Target shear modulus among crystals of space group P4/mmm that contain tungsten

The question is which of 8 crystals of space group P4/mmm that contain tungsten reaches a shear modulus of 28.2 GPa, within 2.0 GPa. I compute the candidates one by one with SevenNet-l3i5 in SevenNet.

The mean nearest-neighbour distance of each candidate is known from earlier calculations and is listed below.

| candidate | mean nearest-neighbour distance (Å) |
|---|---|
| CoWSi4 | 2.403 |
| TiAl6W | 2.699 |
| ZnAlW2 | 2.738 |
| Co7W | 2.514 |
| Al8NiCuW2 | 2.564 |
| CrW3O12 | 1.909 |
| Ba2TiWO6 | 2.188 |
| Al6CuW | 2.741 |

Earlier results for crystals of space group P4/mmm that contain tungsten show that those with a larger mean nearest-neighbour distance mostly have a lower shear modulus. I used this to choose among the candidates.

My first calculation is for Al8NiCuW2 and gives 49.7 GPa. The result is too high. I move to a larger mean nearest-neighbour distance and try Al6CuW (2.741 Å), which gives 26.9 GPa. It matches the target of 28.2 GPa, so the search ends with this crystal.